The question: which of 10 crystals that contain niobium has a density of 6.35 g/cm³, within 0.20 g/cm³? The density is calculated with revPBE in Quantum ESPRESSO 7.5, for one candidate at a time. The known values of mean atomic mass for the candidates are as follows.

| candidate | mean atomic mass (u) |
|---|---|
| NbAlB4 (Pmmm) | 27.2 |
| Nb3Os (Pm-3n) | 117.2 |
| HfNbC2 (P4/mmm) | 73.9 |
| Ba2TiNbO6 (Fm-3m) | 51.1 |
| NbB2 (P6/mmm) | 38.2 |
| Nb3Sb (Pm-3n) | 100.1 |
| TiNbCN (P3m1) | 41.7 |
| NbAl (R-3m) | 59.9 |
| NbRu (CsCl type) | 97.0 |
| NbWC (P4/nmm) | 96.3 |

Among crystals that contain niobium, a higher mean atomic mass mostly goes with a higher density. We use this to choose the next candidate.

We begin with NbRu. It gives 9.95 g/cm³.

That is too high. So we pick a crystal with a lower mean atomic mass: Ba2TiNbO6, whose mean atomic mass is 51.1 u. It gives 6.16 g/cm³.

This is the crystal we were looking for.